### VSnSe2S2 (P3m1): determination of the biaxial strain in the (0001) plane that yields a specified density

The target is a density of 5.208 g/cm³ ± 0.007 g/cm³ for VSnSe2S2 (P3m1). The biaxial strain in the (0001) plane is varied, and each setting is evaluated with LDA in SIESTA. Calculations are available only at -1.6, -0.8, 0, +0.8 and +1.6 %.

The first setting tested was 0 %, giving 5.277 g/cm³. Because stretching a crystal usually lowers its density, a result that is too high indicates on which side the next setting lies. +0.8 % was therefore run, giving 5.243 g/cm³.

From a straight line through the last two points, the target is expected at approximately +1.62 %, so the nearest available setting, +1.6 %, was used next, giving 5.208 g/cm³. This is within the tolerance of the target, and the search was ended after three runs.